Which of 13 crystals that contain barium has a formation energy of −0.540 eV/atom, within 0.100 eV/atom? To answer this, we calculate the formation energy with PBE in VASP, one candidate at a time.

For each candidate, the volume per atom is known from earlier calculations:

| candidate | structure | volume per atom (Å³) |
|---|---|---|
| BaSrZrSnO6 | Pmm2 | 14.56 |
| Ba5HoNi3Ag3 | Pmc2_1 | 30.57 |
| BaRu2As2 | I4/mmm | 21.70 |
| BaHfAl2O6 | R3 | 11.56 |
| Ba2Ca3Co9 | R3m | 18.88 |
| BaMn9Ge4 | I4/mcm | 14.26 |
| Ba3Zn2As4 | C2/m | 28.89 |
| BaZr2SnO6 | Cmcm | 14.98 |
| BaSc2Si2 | P4mm | 33.74 |
| Ba2MgB6O12 | R-3 | 12.00 |
| BaZr2PbO6 | Cm | 15.11 |
| BaSrHfNbO6 | Pmmm | 14.07 |
| Ba2HfPbO6 | Fm-3m | 15.47 |

Since earlier results for crystals that contain barium show that a larger volume per atom mostly goes with a higher formation energy, we can use the volume per atom to guide the choice. We begin with Ba2HfPbO6. Its formation energy comes out as −2.555 eV/atom. Below the target: a larger volume per atom is needed, and Ba3Zn2As4, at 28.89 Å³, gives −0.851 eV/atom. A straight line through the last two results puts the target at a volume per atom of about 31.34 Å³. Of the remaining candidates, Ba5HoNi3Ag3 comes nearest, with 30.57 Å³, and gives −0.092 eV/atom. After three runs, it is worth taking stock. The rule behind the search, together with the values computed so far, places the wanted volume per atom between 28.89 Å³ and 30.57 Å³. None of the candidates left to try has a value in that interval, so the search stops at this point. Of the crystals computed, Ba3Zn2As4 came closest, at −0.851 eV/atom.